Candidates are calculated one after another until one has a formation energy of -1.3772 eV/atom, within 0.0500 eV/atom. The pool holds 12 crystals that contain niobium. The method is PBEsol in VASP. The mean nearest-neighbour distance of every candidate is known from earlier calculations. It is listed below.

| candidate | structure | mean nearest-neighbour distance (Å) |
|---|---|---|
| NbGe2 | P6_222 | 2.6589 |
| TaNbN2 | Pm | 2.0713 |
| NbAl2Ni | I-4m2 | 2.6677 |
| Nb4C3 | R3m | 2.1825 |
| YNbFe4 | F-43m | 2.5820 |
| ZrNbSi2 | Pmc2_1 | 2.5351 |
| ZrNb2 | cubic Laves | 2.9031 |
| NaNbS3 | R3c | 2.3922 |
| Ta3NbN4 | C2 | 2.2048 |
| NbBiO4 | P-1 | 1.9843 |
| Ti3Nb2Ru5 | P2/m | 2.6418 |
| TiNbS4 | Pmn2_1 | 2.3896 |

Among crystals that contain niobium, a larger mean nearest-neighbour distance mostly goes with a higher formation energy. This rule comes from earlier results. It is used to pick the next candidate.

Candidate one is NbBiO4. The calculated value is -2.2287 eV/atom. This is below the target. The next candidate should have a larger mean nearest-neighbour distance. The choice is TiNbS4 (2.3896 Å), which gives -1.1081 eV/atom. The linear estimate from the last two results is a mean nearest-neighbour distance of roughly 2.2923 Å. Ta3NbN4, with 2.2048 Å, is the closest of those left, and its result is -1.3352 eV/atom. This is the crystal sought. The search stops after three runs.